# A search among crystals of space group Pmmn for a chosen minimum direct gap

Goal: a minimum direct gap of 0.736 eV, to within 0.080 eV. The candidates are 8 crystals of space group Pmmn. PBEsol calculations in the unnamed plane-wave code are run for one at a time. The formation energy of every candidate is known from earlier calculations. Here they are.

```
candidate  formation energy (eV/atom)
ScAlN2                         -1.628
V2O5                           -2.324
Nb2O5                          -2.700
Ta2O5                          -2.877
ScGaN2                         -1.083
Nb2S5                          -0.660
ScInN2                         -0.912
ZrHfO4                         -3.509
```

For crystals of space group Pmmn, earlier results help. When the formation energy is higher, the minimum direct gap is mostly smaller. The choice follows this trend.

1. First up: ZrHfO4, with a minimum direct gap of 4.171 eV.
2. Too high. We move to a higher formation energy and pick Nb2S5 (-0.660 eV/atom). The result is 0.782 eV.

That is close enough to 0.736 eV. The search ends after two runs.